Calculations with PBEsol, run in the unnamed code, are used to find the pressure at which RhO2 (rutile) has a product of resistivity and mean free path of 10.954 ×10⁻¹⁶ Ω m² to within 0.008 ×10⁻¹⁶ Ω m². Runs can be performed only at 0, 1.5, 3 and 6 GPa.

First run: 10.907 ×10⁻¹⁶ Ω m² at 3 GPa. This is too low, and one run does not show which way to move, so a second run is made at 0 GPa. It gives 10.990 ×10⁻¹⁶ Ω m². A linear estimate from the last two runs puts the target near 1.3 GPa. The closest setting available, 1.5 GPa, gives 10.949 ×10⁻¹⁶ Ω m². That is close enough to 10.954 ×10⁻¹⁶ Ω m², and the search finishes here.